Goal: a minimum direct gap of 0.54 eV for Sn4Se3S5 (Cm), within 0.01 eV, by varying the pressure. All runs use PBE+D3(BJ) in VASP. Runs are possible only at 0, 1, 2 and 4 GPa.

A first run at 0 GPa yields 0.67 eV. The first run was made at an end of the range, and its value exceeds the target. This leaves settings on one side only, and 2 GPa, run next, gives 0.60 eV.

A straight line through the last two runs reaches the target at about 3.7 GPa. The nearest available setting, 4 GPa, gives 0.54 eV. With this result inside the tolerance, the search for 0.54 eV is complete.